### Searching crystals of the Cu3Au type for a target Debye temperature

Which of 15 crystals of the Cu3Au type has a Debye temperature of 157.2 K, within 20.0 K? We calculate the Debye temperature for one candidate at a time, with PBE in VASP 6.6.1.

Here is the volume per atom of each candidate, as known from earlier calculations.

| candidate | volume per atom (Å³) |
|---|---|
| Pd3Ge | 15.188 |
| MgAg3 | 18.012 |
| Co3Rh | 11.894 |
| AlPt3 | 15.023 |
| FeCu3 | 12.147 |
| YTl3 | 27.291 |
| Cu3Au | 13.517 |
| InAg3 | 18.995 |
| LuTl3 | 26.893 |
| PtRu3 | 14.189 |
| NbCo3 | 11.954 |
| VZn3 | 14.031 |
| Al3Co | 13.652 |
| Fe3Ge | 12.030 |
| FeNi3 | 11.115 |

Earlier results for crystals of the Cu3Au type show that those with a larger volume per atom mostly have a lower Debye temperature. We use this to guide the choice.

1. Candidate one is Pd3Ge. The calculation gives 300.8 K.
2. The result lies above the target. The next candidate needs a larger volume per atom. We take InAg3 (18.995 Å³) and get 184.8 K.
3. Above the target. Next comes LuTl3, with a larger volume per atom of 26.893 Å³. It gives 113.4 K.

The search ends here without a match. The results so far and the search rule place the wanted volume per atom between 18.995 Å³ and 26.893 Å³. No untried candidate falls in that range. The closest result is that of InAg3, with 184.8 K.